At what strain along [110] under uniaxial stress does the mean nearest-neighbour distance of CoSi (P2_13) come to 2.266 Å, within 0.001 Å? Calculations with PET-MAD-S 1.6 in UPET provide the answer. Only a fixed set of settings could be run, namely -4.5, -3, -1.5 and 0 %.

The first run, at 0 %, gave 2.280 Å. The last result was too high, and because stretching a crystal usually moves its atoms apart, the following run used -3 %. It returned 2.266 Å. With this value inside the tolerance, I ended the search, having made two runs.